Control of band gap in Mg2ZnO3 (C2/m) by biaxial strain in the (001) plane

This study identifies, by calculation, the biaxial strain in the (001) plane required for the band gap of Mg2ZnO3 (C2/m) to equal 2.738 eV within 0.006 eV. All runs use PBEsol as implemented in GPAW. The settings considered here are limited to -3, -2, -1 and 0 %.

An initial run at 0 % yields 2.691 eV. The starting setting lay at the end of the available range and produced a value that was too low. Only settings on one side are thus admissible, and −1 %, tested next, gives 2.725 eV. The last step went the right way but stopped short of the target, so −2 % is tried next, returning 2.756 eV. The target of 2.738 eV lies between the results for the adjacent settings −2 % and −1 %, yet neither falls within the tolerance. The closer of the two is −1 %, at 2.725 eV, and linear interpolation places the target at approximately −1.4 %.